**Searching over pressure for a target volume per atom in Cu2PI (P-6m2)**

For Cu2PI (P-6m2), we look for the pressure that gives a volume per atom of 19.69 Å³ (within 0.10 Å³). Calculations with PBE+D3(BJ) in VASP will tell us. Runs are possible at 0, 1.5, 3 and 6 GPa, and at no other setting.

We start at 0 GPa. The result is 21.85 Å³. So far the value is too high. Since pressure lowers the volume per atom, the search moves to 3 GPa. That run gives 20.56 Å³. A linear estimate from the last two runs puts the target near 5.0 GPa. We take the closest setting we have, 6 GPa. The result is 19.72 Å³. The result lies within the tolerance. The search is over after three runs.